Screening of crystals of three elements by mean nearest-neighbour distance

Among 15 crystals of three elements, one with a mean nearest-neighbour distance of 2.066 Å, within 0.030 Å, was sought. Each candidate was calculated in turn with PBEsol in VASP 6.6.1.

Each candidate's mean atomic mass, known beforehand, is given in the table below.

```
candidate         structure  mean atomic mass (u)
MoPbO3     cubic perovskite                    70
TiSi3C4                Amm2                    23
Nb6AlSn                Pm-3                    88
CaHf2Pb2             P4/nmm                   162
CoNi4Pd5              P-6m2                    83
Ta3NbN4                  C2                    86
SrPdPt4               P-6m2                   162
ScAuO2                 R-3m                    68
KAlTe2                 P3m1                    80
KClF2                  R-3m                    28
Ca2IN                  R-3m                    55
In2AsP                 Ama2                    84
BaTaO3             P6_3/mmc                    73
La3ScO6                  R3                    56
MnAlCo2             Heusler                    50
```

Previous results for crystals of three elements indicated that the mean nearest-neighbour distance mostly rose with the mean atomic mass, those with a higher mean atomic mass having a larger mean nearest-neighbour distance. The search followed this.

The search began with MnAlCo2, which gave 2.435 Å. The result was too high. Next came TiSi3C4, with a lower mean atomic mass of 23 u, which gave 1.904 Å. A linear estimate from the last two results pointed to a mean atomic mass of about 31 u. The nearest remaining candidate was KClF2 (28 u), which gave 2.082 Å. Its result matched 2.066 Å within the tolerance, which made it the crystal looked for.